This record asks which of 9 crystals of space group Pmc2_1 that contain oxygen has a Young's modulus of 28.5 GPa, to within 2.0 GPa. The Young's modulus is calculated for one candidate at a time with PET-OMat-S in UPET.

The table below lists the mean nearest-neighbour distance of each candidate, taken from earlier calculations.

\begin{tabular}{lr}
\hline
candidate & mean nearest-neighbour distance (Å) \\
\hline
MgCoO2 & 1.99 \\
MnZnO2 & 2.02 \\
TiVO4 & 1.82 \\
HfWO5 & 1.87 \\
TiWO5 & 1.81 \\
TaSbO5 & 1.95 \\
HfVO4 & 1.87 \\
LiMnSnO4 & 1.97 \\
MgCuO2 & 1.97 \\
\hline
\end{tabular}

Among crystals of space group Pmc2_1 that contain oxygen, a larger mean nearest-neighbour distance has mostly gone with a higher Young's modulus in earlier results. The search used this as a guide.

The first candidate is TaSbO5, with a Young's modulus of 188.7 GPa. As the result exceeds the target, the next candidate has a smaller mean nearest-neighbour distance. TiWO5 (1.81 Å) yields 28.7 GPa. That matches 28.5 GPa closely enough, so the search stops after two runs.